Pressure as a control parameter for the volume per atom of CaSe (rock salt)

For CaSe (rock salt), we look for the pressure that gives a volume per atom of 24.626 Å³, accepting a deviation of 0.100 Å³. The runs are done with ABINIT 10.8.3 at the PBEsol level. Keep in mind that calculations are possible at 0, 1.5, 3 and 6 GPa and at no other settings.

At 0 GPa, the first calculation gives 25.241 Å³.

Known from physics: pressure lowers the volume per atom. With the current value too high, the search moves to 1.5 GPa and obtains 24.563 Å³.

The search ends at 1.5 GPa: the value 24.563 Å³ meets the target of 24.626 Å³, after two runs.